The question is which strain along [001] under uniaxial stress brings the minimum direct gap of HfPtGe (half-Heusler) to 1.37 eV, within 0.01 eV. Calculations with PBE in CP2K answer it. Before these calculations, each structure was relaxed with PBEsol. The set of possible settings is limited to 0, +0.8, +1.6 and +2.4 %.

Run one is at +1.6 %. It gives 1.28 eV. Too low. A probe at 0 % is needed to find the direction. It yields 1.37 eV. This is close enough to 1.37 eV. The search is complete.